Objective: find the strain along [001] under uniaxial stress at which the minimum direct gap of Ba2SnO4 (I4/mmm) reaches 5.46 eV within 0.01 eV. Each run is a GLLB-SC calculation in GPAW 26.7.0. Atomic positions and cell parameters were taken from a preceding PBEsol relaxation. Runs are available only at the following settings: -0.8, 0, +0.8 and +1.6 %.

Run 1, at 0 %: 5.56 eV. Result too high. To establish the direction, the next run is at +1.6 %: 5.46 eV. This is within the tolerance, and the search ends.